We want to find the share of Cl replaced by I at which the Debye temperature of KCl (rock salt) comes to 201 K, to within 5 K, using r2SCAN calculations in the unnamed plane-wave code. The calculations can be done at 0, 25, 50, 75 and 100 % and at no other settings.

At 75 %, the starting point, the result is 151 K.

Too low, and with one run we do not know in which direction to change the setting. The second run, at 50 %, gives 170 K.

From a linear estimate through the last two points, the target lies near 9 %. We ran the closest available setting, 0 %, and obtained 241 K.

A linear estimate from the two most recent runs gives about 28 %. The nearest available setting is 25 %, which yields 198 K.

This result is inside the tolerance, so the search is complete.

The runs described so far are summarised below, in the order in which we made them.

| share replaced (%) | elastic Debye temperature (K) |
|---|---|
| 75 | 151 |
| 50 | 170 |
| 0 | 241 |
| 25 | 198 |